Screening of crystals of space group I-4m2 for a chosen value of the formation energy

I ask which of 11 crystals of space group I-4m2 has a formation energy of -0.6698 eV/atom, within 0.1000 eV/atom, and calculate the formation energy one candidate at a time with SevenNet-0 in SevenNet. For each candidate, earlier calculations provide the volume per atom, which I list below.

| candidate | volume per atom (Å³) |
|---|---|
| HfSiGeSnO8 | 11.51 |
| Zr2SiSnO8 | 12.53 |
| Al3Sb2P | 26.47 |
| BaMnIrAs2 | 21.88 |
| YScP2O8 | 11.60 |
| YNbO4 | 15.29 |
| ZrHfGe2O8 | 12.04 |
| HfNiPtSi2 | 14.91 |
| In5Sb3P2 | 32.30 |
| Y2CuPSe2 | 29.18 |
| ZrSiGeSnO8 | 11.69 |

In earlier results for crystals of space group I-4m2, candidates with a larger volume per atom mostly showed a higher formation energy. I choose the next candidate accordingly.

1. The first candidate is Al3Sb2P, for which I obtain -0.2844 eV/atom.
2. The value lies above the target, so I select YNbO4, with a smaller volume per atom of 15.29 Å³. I find -3.0291 eV/atom.
3. Too low. A crystal with a larger volume per atom comes next, namely BaMnIrAs2 at 21.88 Å³, which gives -0.6309 eV/atom.

I find the target of -0.6698 eV/atom met by BaMnIrAs2, with -0.6309 eV/atom, after three runs.